I am searching for the biaxial strain in the (0001) plane that brings the volume per atom of CrMo3N4 (P-6m2) to 9.440 Å³, within 0.020 Å³. Each run is a PBEsol calculation in the unnamed code. I can only run the calculations at -1.6, -0.8, 0, +0.8 and +1.6 %.

Starting at 0 %, I get 9.329 Å³. So far the result is too low. I know that stretching a crystal usually gives it more volume, so the next setting to try was +0.8 %. It gave 9.438 Å³. This one is within tolerance: 9.438 Å³ at +0.8 %, after two runs.